Target: Debye temperature of 410 K, tolerance 10 K, among 15 crystals that contain tin. Debye temperature is computed per candidate, using PET-OMat-S in UPET 0.3.1. Earlier calculations supply mean nearest-neighbour distance for all candidates, listed below.

| candidate | structure | mean nearest-neighbour distance (Å) |
|---|---|---|
| Ge4Sn3S7 | C2/m | 2.687 |
| In4Ni5Sn | Cm | 2.580 |
| SiGeSnN4 | Pm | 1.817 |
| Si4GeSnPbC5 | Cm | 1.989 |
| LaFe3Sn2 | P6/mmm | 2.760 |
| Zr5Sn3 | P6_3/mcm | 2.920 |
| CoAu3Sn4 | P2/m | 2.677 |
| Si4GeSn | I-4m2 | 2.434 |
| NiCu5Sn6 | R-3 | 2.591 |
| Na2WSnO6 | R-3 | 2.043 |
| SnPbSe2 | R-3m | 3.052 |
| Pt2Sn3 | P6_3/mmc | 2.763 |
| SiSn | zinc blende | 2.629 |
| Ca2GeSn | Amm2 | 2.974 |
| Mn2CrSn | Heusler | 2.627 |

Among crystals that contain tin, earlier results link a larger mean nearest-neighbour distance to a lower Debye temperature in most cases. The search uses this to pick the next candidate.

Si4GeSnPbC5 is run first and gives 564 K. Result too high. Next candidate Si4GeSn, mean nearest-neighbour distance 2.434 Å, larger than before. Result 409 K. This crystal meets the target within tolerance. The search stops here.